### Search among bismuth-doped crystals for a specified substitution energy

Which of 10 bismuth-doped crystals has a substitution energy of 1.441 eV within 0.100 eV? To answer this, candidates were calculated one after another using PET-MAD-S 1.6 as implemented in UPET.

The distance to the site's neighbours of each candidate, as known from earlier calculations, is listed in the table below.

```
candidate  crystal structure                             defect  mean distance to neighbours (Å)
PbSnS2                P4/mmm         Bi-doped, cell of 32 atoms                             2.88
PdIrGe                P4/nmm         Bi-doped, cell of 24 atoms                             2.65
Cu2SiS3                   Cc         Bi-doped, cell of 36 atoms                             2.65
Ga3SbAsP                P3m1         Bi-doped, cell of 24 atoms                             2.64
GeSn3O8                 Pmmm         Bi-doped, cell of 24 atoms                             2.15
HfSn3O8                 P2/m         Bi-doped, cell of 24 atoms                             2.18
Au2Pb            cubic Laves         Bi-doped, cell of 24 atoms                             3.38
Ge2Sb2Te5                 Cm         Bi-doped, cell of 36 atoms                             3.14
Si9Ge                    I-4         Bi-doped, cell of 40 atoms                             2.63
HfTeS                      –  Bi-doped, sheet, cell of 36 atoms                             3.09
```

Earlier results for bismuth-doped crystals show that those with a larger distance to the site's neighbours mostly have a lower substitution energy, and this trend was used to guide the choice of candidates.

Starting with Bi-doped PbSnS2, the calculated substitution energy is 1.080 eV. The value lies below the target. The next candidate, Bi-doped PdIrGe, has a smaller distance to the site's neighbours of 2.65 Å and yields 1.464 eV. The search thus ends with this crystal, whose value agrees with the target of 1.441 eV within the tolerance.